This search seeks the pressure for which the density of TaN (rock salt) equals 16.19 g/cm³ within 0.10 g/cm³. All runs are PBE calculations in the unnamed code. Only the settings -2, -1, 0, 1.8, 4.2, 9, 18, 30, 45 and 60 GPa are available for calculation.

Run 1 is at 18 GPa and gives 15.79 g/cm³. The last result was too low. The relevant physical fact is that pressure raises the density. Accordingly, 45 GPa was chosen next. This run gave 16.74 g/cm³. A straight line through the last two runs reaches the target at about 29.4 GPa. The nearest available setting is 30 GPa, which gives 16.23 g/cm³. The deviation from 16.19 g/cm³ is within the tolerance. In total, the search took three runs.